**Identification of a crystal with a specified change in volume per atom among point defects in crystals that contain tantalum**

This search concerns 9 point defects in crystals that contain tantalum, of which one with a change in volume per atom within 0.1 % of 0.8 % is to be found. Each candidate is evaluated separately in the unnamed code with r2SCAN.

The following values of distance to the site's neighbours were taken from earlier calculations on the candidates.

```
candidate,crystal structure,defect,mean distance to neighbours (Å)
Ta3Au,Pm-3n,"Hf-doped, cell of 32 atoms",3.056
TiTaO4,I4_1md,25% Mn,2.113
TaVO5,P2_1/m,5% N,1.662
Ta2VB6,R-3m,"Mo-doped, cell of 36 atoms",2.425
Ta2AsP,Imm2,"Zr-doped, cell of 36 atoms",2.624
TaWN2,Pmm2,4.17% C,2.192
TaNbN2,Imm2,"C-doped, cell of 32 atoms",2.220
Ta2NbN3,P3,"Mo-doped, cell of 36 atoms",2.023
Ta2W2Si7Ge,Cm,14.3% As,2.681
```

The choice of candidates is guided by earlier results for point defects in crystals that contain tantalum, in which a larger distance to the site's neighbours mostly goes with a larger change in volume per atom. TaWN2 with 4.17% C was calculated first and yielded 0.1 %. Being below the target, the result points to a larger distance to the site's neighbours. For Ta2W2Si7Ge with 14.3% As (distance to the site's neighbours 2.681 Å), the calculation gave 1.7 %. A linear estimate from the last two points places the target near a distance to the site's neighbours of 2.406 Å. The closest remaining candidate is Mo-doped Ta2VB6, at 2.425 Å, which yielded 0.8 %. With this result inside the tolerance, the search among the crystals was concluded after three runs.